**Matching a wanted ionisation energy across films with (100) faces that contain oxygen**

The task: find one of 11 films with (100) faces that contain oxygen whose ionisation energy is 6.555 eV, within 0.100 eV. We calculate candidates one by one with r2SCAN in the unnamed code.

We already know the mean nearest-neighbour distance of every candidate from earlier calculations. Here they are.

| candidate | crystal structure | film | mean nearest-neighbour distance (Å) |
|---|---|---|---|
| WSiO4(100) | Cmmm | 12.7 Å | 1.8148 |
| LaBiTeO2(100) | I4mm | 4.0 Å | 2.3461 |
| Sr2TiSnO6(100) | I4/m | 5.6 Å | 2.0068 |
| LaTaSi2O8(100) | I-4m2 | 10.3 Å | 1.7246 |
| ThSO(100) | P4/nmm | 5.9 Å | 2.4741 |
| ZrHf3O8(100) | Cmmm | 10.3 Å | 2.0181 |
| TiWO5(100) | Pmn2_1 | 7.6 Å | 1.7691 |
| HfGeO4(100) | Cmmm | 6.6 Å | 1.8768 |
| KLaTi2O6(100) | I-42m | 10.9 Å | 1.9939 |
| SnSiO4(100) | P-42_1m | 9.1 Å | 1.7475 |
| BaSrCa2Sb2O(100) | I4mm | 4.8 Å | 2.7118 |

Earlier results for films with (100) faces that contain oxygen show that those with a larger mean nearest-neighbour distance mostly have a lower ionisation energy. We use this to guide the choice.

First we calculate BaSrCa2Sb2O(100). We get 2.431 eV. We need a higher value, so we move to a smaller mean nearest-neighbour distance. HfGeO4(100) has 1.8768 Å and gives 8.416 eV. We draw a straight line through the last two points. It predicts the target near a mean nearest-neighbour distance of 2.1364 Å. The closest remaining candidate is ZrHf3O8(100) (2.0181 Å). Its result is 7.206 eV. This is too high. So we pick a crystal with a larger mean nearest-neighbour distance: LaBiTeO2(100), with 2.3461 Å. It gives 4.613 eV. Compare the remaining candidates with the range from 2.0181 Å to 2.3461 Å. The results so far and the search rule put the wanted mean nearest-neighbour distance inside this range. No untried candidate lies inside it. The search therefore ends without a result. Of the crystals computed, ZrHf3O8(100) gives the closest value, 7.206 eV.